MgS (rock salt): volume per atom against pressure

Calculations with PW91 in Quantum ESPRESSO are used to find a suitable pressure for MgS (rock salt). The target is a volume per atom of 16.03 Å³. The tolerance is 0.10 Å³. Calculations are restricted to the settings 0, 5, 10 and 15 GPa.

At 0 GPa, the first run gives 17.91 Å³. The value so far is too high. Since pressure lowers the volume per atom, the next setting is taken from the side this points to. That setting is 5 GPa. It gives 16.87 Å³. A linear estimate from the last two runs puts the target near 9.0 GPa. The closest setting that can be used is 10 GPa. It gives 16.06 Å³. This meets the tolerance. The workflow ends the search.